# Searching crystals of space group R32 for a given minimum optical phonon frequency

We seek, among 10 crystals of space group R32, a crystal whose minimum optical phonon frequency is 114 cm⁻¹, to within 5 cm⁻¹. Candidates are calculated one after another with rigid-ion Morse in LAMMPS. The table below lists the bulk modulus of each candidate, as known from earlier calculations.

```
candidate      bulk modulus (GPa)
AlFeO3                     253.18
CrFeO3                     233.33
Ca6Ti2ZnCoO12              114.67
MgGeO3                     197.16
ScAlO3                     238.77
ZnSnO3                     159.87
ZnSiO3                     219.50
ScFeO3                     221.17
SiO2                        64.78
MgSiO3                     214.62
```

In earlier results for crystals of space group R32, the bulk modulus and the minimum optical phonon frequency mostly rise together, so a higher bulk modulus points to a higher minimum optical phonon frequency. This rule informs the choice.

1. For ScFeO3, the first candidate, the calculation yields 221 cm⁻¹.
2. This is too high, so a crystal with a lower bulk modulus comes next. It is Ca6Ti2ZnCoO12, with a bulk modulus of 114.67 GPa, and it gives 105 cm⁻¹.
3. Too low a result points to a crystal with a higher bulk modulus. The choice is ZnSnO3, with 159.87 GPa. It yields 114 cm⁻¹.

The tolerance is satisfied. The search ends with this crystal.